The question was at which thickness of a film with (001) faces the minimum direct gap of SrS (rock salt) would be 2.334 eV, with a tolerance of 0.005 eV. It was answered by runs with LDA in VASP. The geometries used here came from an earlier relaxation with r2SCAN. At no setting other than 9, 12, 14.9 and 17.9 Å was a run possible.

At 14.9 Å, the starting point, the result was 2.296 eV. With the result too low and no direction yet known, the next run was placed at 17.9 Å. It gave 2.278 eV.

Since the value had moved away from the target, 9 Å, on the other side, was tried next and gave 2.384 eV. The target lay between the results at 9 Å and 14.9 Å, so 12 Å, between the two, was tried next. It gave 2.331 eV. This lay within the tolerance, and no further settings were tried.